### Which of the point defects in crystals that contain nitrogen has the wanted substitution energy

Which of 12 point defects in crystals that contain nitrogen has a substitution energy of 1.15 eV, within 0.10 eV? We calculated the substitution energy one candidate at a time with PET-OMAD-S in UPET. Earlier calculations provide the change in volume per atom for the candidates, as summarised in the table.

```
candidate  crystal structure                                                               defect  change in volume (%)
AlIn5N6                 P3m1                                           Pb-doped, cell of 36 atoms                   0.8
InAlN2                    Cm                                            C-doped, cell of 32 atoms                   0.9
GaInN2                 P-4m2  Sn-doped, −0.5% biaxial strain in the (001) plane, cell of 32 atoms                  −0.1
YNbN2               P6_3/mmc                                            V-doped, cell of 32 atoms                  −1.1
Sc2GaInN4               P3m1                                           Sn-doped, cell of 32 atoms                   1.5
Ga2InN3                 P3m1                                           Sb-doped, cell of 36 atoms                   0.7
Ti2AlN              P6_3/mmc                                            S-doped, cell of 32 atoms                   3.2
TaNbN                   P3m1                                            C-doped, cell of 27 atoms                   0.4
Y2PN                    R-3m                                           La-doped, cell of 28 atoms                   1.8
WN                   WC type                                           Se-doped, cell of 36 atoms                   3.9
TiN                rock salt                                            C-doped, cell of 32 atoms                   0.4
Zr4HfN4                 I4/m                                           Ta-doped, cell of 36 atoms                  −0.7
```

The choice is guided by earlier results for point defects in crystals that contain nitrogen, in which a larger change in volume per atom mostly came with a higher substitution energy.

A first calculation for Ta-doped Zr4HfN4 yields a substitution energy of 0.88 eV. As this falls short of the target, we moved to Sn-doped GaInN2, a crystal with a larger change in volume per atom (−0.1 %), which gives −0.03 eV. The outcome for Sn-doped GaInN2 runs against the rule of thumb, showing that the change in volume per atom does not account for everything. The search continued. Since the result is too low, we chose Sn-doped Sc2GaInN4, whose change in volume per atom is larger at 1.5 %, and obtained 0.76 eV. Joining the last two results by a straight line suggests a change in volume per atom of roughly 2.3 %. The closest remaining candidate is La-doped Y2PN, at 1.8 %, which yields 1.09 eV. This lies within the tolerance around the target of 1.15 eV, so this crystal is the one sought, found after four runs.